Finding the biaxial strain in the (010) plane that gives MnFeNi2 (Pmmm) its wanted strain normal to the plane

This search asks at which biaxial strain in the (010) plane MnFeNi2 (Pmmm) reaches a strain normal to the plane of 0.6 %, within 0.2 %. VASP with PBEsol supplies the values. Only the settings -1.5, -0.75, +0.75 and +1.5 % are available for a run, and the search stays within them.

A first run at -1.5 % returns 1.5 %. The current result is too high. Since a crystal that is stretched in a plane usually gets thinner across it, the next run moves to +0.75 %, which gives -0.7 %. A linear estimate from the last two runs puts the target near -0.58 %. We run the nearest available setting, -0.75 %, and obtain 0.7 %. The result falls within the tolerance, which completes the search.